# Searching among crystals of space group Cm for a target minimum direct gap

To find which of 13 crystals of space group Cm reaches a minimum direct gap of 2.7 eV within 0.2 eV, the candidates are calculated one by one with r2SCAN in VASP. Prior to the calculations reported here, each structure was relaxed with PBE.

The mean atomic mass is already known for every candidate and is listed below.

```
candidate    mean atomic mass (u)
Zn5CdO6                      44.6
Si5Ge6Pb                     65.3
Al3Ga3In2N8                  39.5
Ge2Bi2Te5                   133.5
ScAlO3                       24.0
ZrTi5N4O6                    30.2
TaNbO5                       50.6
Al4Ga4P7N                    38.6
Y3Al3In2N8                   43.1
Y2SiGeO7                     35.5
ScAlIn2O6                    39.8
Mn2PI                        66.9
Mg3ZnS4                      33.3
```

Earlier results for crystals of space group Cm show that those with a higher mean atomic mass mostly have a smaller minimum direct gap. This guides the choice among the candidates.

1. The first candidate is Mg3ZnS4, with a minimum direct gap of 3.4 eV.
2. The result is too high, so the next candidate should have a higher mean atomic mass: Zn5CdO6, at 44.6 u, which gives 0.8 eV.
3. Drawing a straight line through the last two results places the target near a mean atomic mass of 36.3 u. The closest remaining candidate is Y2SiGeO7, with 35.5 u, which yields 5.0 eV.
4. Linear estimation from the last two results gives a mean atomic mass of about 40.5 u. Of the remaining crystals, ScAlIn2O6, at 39.8 u, lies nearest, and it yields 2.7 eV.

With this result inside the tolerance, the search among crystals ends after four runs.